This brief searches 8 crystals of space group P4/mmm that contain samarium for a density of states near the Fermi level of 5.071 states/eV per atom within 0.100 states/eV per atom. Candidates are calculated one by one with PBEsol in VASP. The mean nearest-neighbour distance of each candidate, from earlier calculations, is listed below.

```
candidate  mean nearest-neighbour distance (Å)
SmY                                     3.5226
CaSm                                    3.6475
LaSm                                    3.6002
Sm2NiSnO6                               2.0556
SmTi2AlN                                2.3145
CeSm                                    3.3305
SmIn5Rh                                 2.8803
SmGd2AlN                                2.6017
```

In crystals of space group P4/mmm that contain samarium, as earlier results show, a higher density of states near the Fermi level mostly accompanies a larger mean nearest-neighbour distance. The search uses this as a guide.

First comes Sm2NiSnO6. Its density of states near the Fermi level is 1.732 states/eV per atom. The last result is too low, so a crystal with a larger mean nearest-neighbour distance comes next: CeSm, at 3.3305 Å. It gives 5.110 states/eV per atom. This crystal is the one sought, and the search ends.